For SiO2 (Fd-3m), we need the strain along [111] under uniaxial stress at which its transverse strain comes to -0.290 % within 0.070 %. We find it with non-SCC DFTB runs in DFTB+ 25.1. Runs can only be done at -2.4, -1.2, +1.2 and +2.4 %.

Starting at -1.2 %, the calculation yields 0.341 %. It is known that a crystal that is stretched in one direction usually shrinks across it. As the current value is too high, the search moves to +1.2 % and obtains -0.338 %. Since this falls within the tolerance, no further run is needed. An interpolation between runs gives about +1.03 % for exactly -0.290 %.